### Pressure required for a target density of NiSi2 (fluorite)

At which pressure does the density of NiSi2 (fluorite) reach 4.87 g/cm³, within 0.02 g/cm³? Calculations with PBE in VASP answer this. The choice of setting is restricted to 0, 4, 8, 12 and 16 GPa.

Starting at 12 GPa gives 5.08 g/cm³. The current value is too high. It is known that pressure raises the density, so the search moves to 4 GPa and obtains 4.86 g/cm³. The result is within the tolerance, so the search stops here, after two runs.